Worked example: a target mean nearest-neighbour distance among crystals that contain gallium

Find, among 11 crystals that contain gallium, one with a mean nearest-neighbour distance of 2.64 Å within 0.03 Å. Each candidate is calculated in turn with LDA in CP2K 2026.2. Known beforehand is the mean atomic mass of every candidate:

```
candidate     structure  mean atomic mass (u)
Al2GaB3N6          P3m1                    20
Ga2AsN              R3m                    57
GaBP2               R3m                    36
Ga2Sb2Te3Se3       C2/m                   100
Sc2AlGaAs4         Amm2                    61
Y2GaInSe6         P-6m2                    84
GaInO3         P6_3/mmc                    47
GaAlP2               Cm                    40
GaCuO2         P6_3/mmc                    41
Al3GaSb4             Pm                    80
GaHgSeS             R3m                    95
```

Earlier results for crystals that contain gallium show mean atomic mass and mean nearest-neighbour distance mostly rising together: a higher mean atomic mass, a larger mean nearest-neighbour distance. The next candidate is chosen accordingly.

Candidate 1 is GaBP2, which gives 2.06 Å. The result is below the target, so we move to a higher mean atomic mass and take Al3GaSb4, at 80 u. Result: 2.63 Å. Its value matches 2.64 Å within the tolerance, so this is the crystal looked for.